Let's search 10 crystals that contain sulfur for one whose Debye temperature comes to 363 K, within 4 K, calculating one candidate at a time with PET-OMat-S in UPET.

The table below lists the volume per atom of each candidate, known from earlier calculations.

| candidate | structure | volume per atom (Å³) |
|---|---|---|
| Pb4Se3S | Pm-3m | 29.30 |
| LiIn2AgS4 | I-4 | 24.27 |
| CdNiS2 | R3m | 20.43 |
| Nb5TeSeS2 | Cm | 18.85 |
| Mg4Se3S | P-43m | 25.95 |
| CdHg4S5 | P3m1 | 26.84 |
| WSnS4 | P-4m2 | 21.33 |
| Mg3Hg3SeS5 | P3m1 | 25.58 |
| Pb5SeS4 | Immm | 27.67 |
| Zn2Cd2Se3S | Fmm2 | 25.68 |

We can lean on earlier results here. For crystals that contain sulfur, a larger volume per atom mostly comes with a lower Debye temperature. Starting with Pb4Se3S, we get a Debye temperature of 188 K. This undershoots. The search turns to Nb5TeSeS2, whose volume per atom is smaller at 18.85 Å³. The result is 365 K. So this is the crystal we were looking for.